The aim of this numerical experiment is to find the biaxial strain in the (010) plane at which the band gap of SnSiO4 (Cmmm) reaches 2.29 eV, within 0.04 eV, using LDA calculations in Quantum ESPRESSO 7.5. The geometries entering the calculations had been obtained earlier by relaxation with PBEsol. Within the present set of calculations, the setting can take only the values -1.5, -0.75, 0, +0.75 and +1.5 %, and values in between are not accessible.

Starting at 0 %, we obtain 2.08 eV. The result lies below the target. One run alone does not reveal the direction in which to move, so we try +0.75 % next and obtain 1.90 eV.

From a straight line through the last two points, the target should lie at about -0.87 %. The closest setting that can be used is -0.75 %, which yields 2.26 eV. This lies within the tolerance around the target of 2.29 eV, so the search ends here after three runs.